The task is to find, among 10 crystals that contain oxygen, one with a density of 6.7 g/cm³ within 0.2 g/cm³. The density is calculated with PET-OMat-S in UPET, candidate by candidate. The candidates and their known mean atomic masses are listed below.

```
candidate,mean atomic mass (u)
SrScMnFeO6 (R3),33.9
WSiGe2O8 (Cmm2),40.4
Sr2VPtO6 (P4/mmm),51.7
Ho2TeO2 (P-3m1),97.9
PbAs2O6 (P-31m),50.3
V2O5 (I4/mmm),26.0
Mg4CuO5 (I4/mmm),24.1
WTeO6 (I4/m),50.9
AuAsO2 (R-3m),76.0
Li2Mn3NiO8 (R-3m),26.1
```

For crystals that contain oxygen, earlier results link a higher mean atomic mass mostly to a higher density. The next candidate is chosen accordingly.

1. Run 1, SrScMnFeO6: 4.9 g/cm³.
2. Below target. The next candidate, Sr2VPtO6, has a higher mean atomic mass of 51.7 u and gives 6.8 g/cm³.

This is the crystal that was looked for, and the search ends.